The strain normal to the plane of WSeS (P-6m2) depends on the biaxial strain in the (0001) plane. Runs with GFN1-xTB in tblite 0.8.0 are used to find where it comes to 0.58 %, within 0.08 %. Runs can only be done at -2.4, -1.2, +1.2 and +2.4 %. Nothing in between is available.

At +2.4 %, the first calculation yields -0.81 %. So far the result is too low. It is known that a crystal that is stretched in a plane usually gets thinner across it. This points to -1.2 % as the next setting, and it gives 0.36 %. Joining the last two results by a straight line gives about -1.9 % for the target. At -2.4 %, the nearest setting, the result is 0.75 %. No available setting meets the tolerance. The neighbours -2.4 % and -1.2 % bracket 0.58 %, and of these -2.4 % comes closest at 0.75 %. Linear interpolation puts the target near -1.9 %.